Finding the biaxial strain in the (100) plane that gives TiSn3Se2S6 (C2) a target volume per atom

We want to find the biaxial strain in the (100) plane at which TiSn3Se2S6 (C2) has a volume per atom of 24.720 Å³, to within 0.040 Å³, using PET-OMat-S in UPET. Runs are only possible at the following settings: -1.6, -0.8, 0, +0.8 and +1.6 %.

The search begins at 0 %, where the value is 24.309 Å³.

Our current value is too low. Physics points the way here: stretching a crystal usually gives it more volume. Following that, we moved to +0.8 % and obtained 24.522 Å³.

Drawing a straight line through the last two results puts the target near +1.54 %, so we run at +1.6 %, the closest setting available, and get 24.724 Å³.

This lies within the tolerance of the target, so the search ends here, after three runs.